The search covers 12 crystals of four elements, looking for one with a volume per atom of 25.955 Å³, within 0.600 Å³. Each candidate is calculated separately with vdW-DF-C09 in SIESTA 5.4.2.

We already have the mean atomic mass of each crystal, as listed here.

| candidate | mean atomic mass (u) |
|---|---|
| AlGaIn2Sb4 (R3m) | 101.67 |
| NbInP2I2 (P2/m) | 87.25 |
| Co2NiPd3Si3 (Pm) | 64.45 |
| FeMoBiP (Pm) | 97.94 |
| VMnB2O6 (R-3) | 22.35 |
| Al2CuPSe2 (I-4m2) | 51.07 |
| Si4Ge4Sn3Pb (P1) | 80.52 |
| GaBSbN (Pmm2) | 54.08 |
| Al4CoNi2Ir (Pmmm) | 59.56 |
| ZnCu2GeS4 (I-42m) | 49.17 |
| HfTiNbN3 (Imm2) | 60.21 |
| YBi2SbS6 (Cm) | 82.10 |

A pattern from earlier results for crystals of four elements helps here: those whose mean atomic mass is higher mostly have a volume per atom that is larger.

Calculated first, Al2CuPSe2 yields a volume per atom of 21.619 Å³.

That is too low, so the next candidate should have a higher mean atomic mass: Co2NiPd3Si3, at 64.45 u. It gives 12.593 Å³.

Contrary to the rule of thumb, Co2NiPd3Si3 lands further from the target, a sign that mean atomic mass alone does not decide the outcome. We go on. Since the result is too low, the search turns to AlGaIn2Sb4, whose mean atomic mass is higher at 101.67 u. Its result is 32.388 Å³.

A straight-line estimate from the last two runs calls for a mean atomic mass of around 89.57 u. Next comes NbInP2I2, the nearest remaining candidate at 87.25 u, which gives 26.336 Å³.

This crystal meets the target, and the search stops here.